## A search of crystals of space group Pm that contain selenium for a target band gap

This section shows how to search a set of 11 crystals of space group Pm that contain selenium for a band gap of 0.699 eV, within 0.070 eV. The band gap of each candidate is calculated in turn with PBE in GPAW. The crystal structures used here had previously been relaxed with PBEsol.

To guide the search we use the mean atomic mass, which is known for each candidate and shown in the following table.

```
candidate,mean atomic mass (u)
Zn2Hg4Te3Se2S,125
Pb6Te2Se3S,147
TaNb3Se6,93
ZnBe3SeO3,27
MgZnSn2Se4,80
TaNb2VSe10,86
Ga4SeS3,57
MgCdCu4Si2Se8,67
Al4SeS3,35
In4SeS3,79
CdCu4HgSi2Se8,78
```

It helps to know a trend seen in earlier results for crystals of space group Pm that contain selenium: a higher mean atomic mass usually comes with a smaller band gap. We rely on this trend when picking candidates.

A first calculation is made for Zn2Hg4Te3Se2S. The result is 0.000 eV. We are below the target, so we look for a lower mean atomic mass. The choice falls on TaNb2VSe10, with 86 u, which gives 0.000 eV. This is too low, so we next choose a crystal with a lower mean atomic mass: Ga4SeS3, whose mean atomic mass is 57 u. It gives 1.742 eV. A straight line through the last two results places the target at a mean atomic mass of about 74 u. Of the remaining candidates, CdCu4HgSi2Se8 comes nearest, with 78 u, and it gives 0.233 eV. From a straight line through the last two results we estimate a mean atomic mass of about 72 u. The best match among the remaining crystals is MgCdCu4Si2Se8 (67 u), for which we find 0.660 eV. This is the crystal we were looking for, and the search ends here after five runs.